The task is to find the pressure at which the volume per atom of RbLiTa2O6 (Fm-3m) reaches 12.31 Å³, within 0.03 Å³. Calculations with AM05 in SIESTA answer it. Only 0, 2.5, 5, 7.5 and 10 GPa can be used. Other settings are not available for runs.

The first run is at 0 GPa. It gives 12.59 Å³. The value so far is too high. It is known that pressure lowers the volume per atom. The next setting is therefore 5 GPa. It gives 12.30 Å³. This lies within the tolerance. The search took two runs. Interpolation between the runs puts exactly 12.31 Å³ at about 4.83 GPa.